### Sr2HfTiO6 (P4/mmm): the pressure at which a target density is reached

The density of Sr2HfTiO6 (P4/mmm) is to be brought to 6.72 g/cm³, within 0.02 g/cm³, by choice of the pressure. Runs at several settings are calculated with PBEsol in VASP 6.6.1. Runs may be carried out at 0, 4, 8 and 12 GPa, and at no other settings.

At 0 GPa, a value of 6.46 g/cm³ is found in the first run. Because pressure raises the density, a value that is too low indicates on which side the next setting should lie. The setting 4 GPa was taken and yielded 6.60 g/cm³. From a straight line through the last two results, the target is expected near 7.4 GPa. The run is made at 8 GPa and gives 6.73 g/cm³. With this, the target of 6.72 g/cm³ is met within the tolerance, and the search is ended.